Target defect formation energy in zirconium vacancies

Goal: a defect formation energy of 16.0 eV, within 0.6 eV, among 14 zirconium vacancies. Method PBE, program VASP 6.6.1, one crystal per run. Candidates with their outward shift of the neighbours, as calculated before:

```
candidate,crystal structure,defect,mean outward shift of neighbours (Å)
Zr4Co4BiSb3,P-43m,"Zr vacancy (site 1 of 2), cell of 23 atoms",0.0
Zr4C3N,Pm-3m,"Zr vacancy (next to 6 C), cell of 31 atoms",0.1
Zr5HfN6,P-6m2,"Zr vacancy (site 1 of 3), cell of 35 atoms",0.1
ZrZn2,cubic Laves,"Zr vacancy, cell of 23 atoms",0.0
Zr2Rh3Mo,R-3m,"Zr vacancy, cell of 23 atoms",0.0
ZrW2,I4_1/amd,"Zr vacancy, −2.4% biaxial strain in the (001) plane, cell of 23 atoms",0.0
Zr4HfC2N3,R-3m,"Zr vacancy (site 2 of 2), cell of 29 atoms",0.1
Zr3NbC4,R-3m,"Zr vacancy (site 2 of 2), cell of 31 atoms",0.1
ZrTa2Si6,C222,"Zr vacancy, cell of 35 atoms",-0.1
ZrSi,Cmcm,"Zr vacancy, cell of 23 atoms",-0.1
ZrAl3,I4/mmm,"Zr vacancy, cell of 31 atoms",-0.1
Zr2HfTiO8,P-42m,"Zr vacancy, cell of 23 atoms",0.2
ZrHf3N4,P4/mmm,"Zr vacancy, cell of 31 atoms",0.0
Ba2ZrSnO6,Fm-3m,"Zr vacancy, cell of 39 atoms",0.1
```

For zirconium vacancies, earlier results give a trend: where the outward shift of the neighbours is larger, the defect formation energy is mostly higher. The choice of candidates follows this. Start with the Zr vacancy in Zr4Co4BiSb3: 3.9 eV. To bring the result up, the Zr vacancy in Zr2HfTiO8 is calculated next, with a larger outward shift of the neighbours of 0.2 Å. It gives 16.3 eV. This is the crystal sought. Search closed.